# Dependence of the maximum atomic spin moment of V2TeSe3 (single layer) on biaxial strain in its plane

The question is at which biaxial strain in its plane the maximum atomic spin moment of V2TeSe3 (single layer) reaches 1.21 μB, within 0.01 μB. Calculations with r2SCAN in VASP 6.6.1 answer it. Before these calculations, the geometries were relaxed with PBE. Calculations are available only at -2.4, -1.2, 0, +1.2 and +2.4 %, so the answer must be chosen from these settings.

A first calculation at +1.2 % yields 1.23 μB. The result lies above the target, but one run cannot tell which way the setting should move. A run at 0 % gives 1.21 μB. This agrees with the target of 1.21 μB within the tolerance, so the search ends after two runs.